Dependence of the mean nearest-neighbour distance of W2SeS3 (single layer) on biaxial strain in its plane

The biaxial strain in its plane at which the mean nearest-neighbour distance of W2SeS3 (single layer) reaches 2.431 Å, within 0.001 Å, is determined from PET-OMAD-S calculations performed with UPET 0.3.1. Only the settings 0, +1, +2 and +4 % were accessible to the calculations.

An initial run at 0 % yields 2.418 Å.

The current value was too low. Given that stretching a crystal usually moves its atoms apart, a run at +2 % was carried out, and 2.431 Å was found.

With this value, the target of 2.431 Å is reached within the tolerance after two runs, and the search was stopped.